Here is how I searched 10 crystals of space group F-43m for a net spin moment per atom of 0.278 μB, within 0.030 μB. The runs used PBE in CP2K, one candidate at a time. Before these runs, the structures were relaxed with a different method, PBEsol. Earlier calculations give the density of states near the Fermi level for each candidate:

| candidate | DOS within 0.2 eV of the Fermi level (states/eV per atom) |
|---|---|
| MnAgPtSn | 0.360 |
| YScFe4 | 0.863 |
| MnFeCoGe | 0.587 |
| MnFeAgGe | 0.469 |
| ScHfMn4 | 1.078 |
| NbCo4W | 1.613 |
| YHfFe4 | 0.573 |
| MnInNiAu | 0.540 |
| MnAgPtGe | 0.334 |
| MnAgPtPb | 0.397 |

I chose by density of states near the Fermi level. In earlier results for crystals of space group F-43m, crystals with a higher density of states near the Fermi level mostly have a smaller net spin moment per atom. The first candidate was MnAgPtPb. Its net spin moment per atom came out at 1.085 μB. The result was above the target. So I went to a higher density of states near the Fermi level and chose NbCo4W (1.613 states/eV per atom). That gave 0.294 μB. This one fits, so I stopped here.